At which biaxial strain in the (001) plane would the in-plane stress of SrLi2Nb2O7 (I4/mmm) come to -10.56 GPa, within 1.00 GPa? We answered this with PBEsol runs in VASP. The available runs covered -3, -1.5, +1.5 and +3 % and no other settings.

The first run, at -1.5 %, gave -5.27 GPa. So far the value had been too high. As more stretching needs more tensile stress, the search continued at -3 %, where the result was -10.74 GPa. This met the target of -10.56 GPa within the tolerance after two runs in total. Interpolating between runs, exactly -10.56 GPa would have been reached at about -2.95 %.